**Finding the strain along [1-100] under uniaxial stress that gives Nb2VN3 (R32) the wanted volume per atom**

We want to find the strain along [1-100] under uniaxial stress that brings the volume per atom of Nb2VN3 (R32) to 9.953 Å³, within 0.006 Å³. The volume per atom is calculated with PBEsol, using VASP. The available settings are limited to 0, +0.8, +1.6 and +2.4 %, and no runs are possible between or beyond them.

Starting at +0.8 %, the calculation gives 9.992 Å³.

So far the result is too high. It is known that stretching a crystal usually gives it more volume, and this points to 0 % as the next setting. That run gives 9.950 Å³. With 9.950 Å³ at 0 %, the target of 9.953 Å³ is met after two runs.